# Tuning the in-plane stress of TaNbP2 (Imm2) through the biaxial strain in the (010) plane

Which biaxial strain in the (010) plane brings the in-plane stress of TaNbP2 (Imm2) to -2.59 GPa, give or take 0.40 GPa? Runs with LDA in VASP settle it. The available runs cover -1, -0.5, +0.5 and +1 % and nothing in between.

A first run at -1 % returns -3.58 GPa. So far the result is too low, and more stretching needs more tensile stress. That points the search toward +0.5 %, where the value becomes 1.76 GPa.

A linear estimate based on the last two runs lands at about -0.72 %, so the next run uses -0.5 %, the nearest available setting. It gives -1.81 GPa. The search ends without a match. The target, -2.59 GPa, falls between the results for -1 % and -0.5 %, two adjacent settings, yet both miss it by more than the tolerance. The nearest result is -1.81 GPa, from -0.5 %. Drawing a straight line between the two results puts the target at roughly -0.72 %.